# Selection of crystals of space group R-3m by elastic constant C33

Among 14 crystals of space group R-3m, a crystal with an elastic constant C33 of 160 GPa within 10 GPa is sought. The elastic constant C33 is obtained for one candidate after another from MACE-MPA-0 calculations in MACE. Values of the mean nearest-neighbour distance from earlier calculations are available for all candidates and are tabulated below.

| candidate | mean nearest-neighbour distance (Å) |
|---|---|
| Al2FeCo4Mo | 2.4871 |
| Co3Pd | 2.4953 |
| Fe3Mo3Sn2 | 2.6196 |
| CoPtSi4 | 2.3438 |
| Mg4SnO5 | 2.1689 |
| Al4Rh | 2.6402 |
| Sb | 2.9325 |
| MgZn4O5 | 2.1550 |
| Zr2Hf2SnO10 | 2.2081 |
| Fe3Ni4Pt | 2.5743 |
| TiCo4Mo | 2.4571 |
| ZnPb6Se7 | 3.0295 |
| Hf5CN4 | 2.2642 |
| Mo3Sb2 | 2.7286 |

Previous results for crystals of space group R-3m suggest that a larger mean nearest-neighbour distance is mostly accompanied by a lower elastic constant C33. The next candidate is chosen on this basis.

A first calculation, for Fe3Mo3Sn2, gives 289 GPa.

Since the result exceeds the target, the next candidate should have a larger mean nearest-neighbour distance. This is Sb (2.9325 Å), which gives 41 GPa.

A straight line through the last two results puts the target at a mean nearest-neighbour distance of about 2.7824 Å. Of the remaining candidates, Mo3Sb2 comes nearest (2.7286 Å), and it gives 154 GPa.

The search is therefore complete, with this crystal as the result after three runs.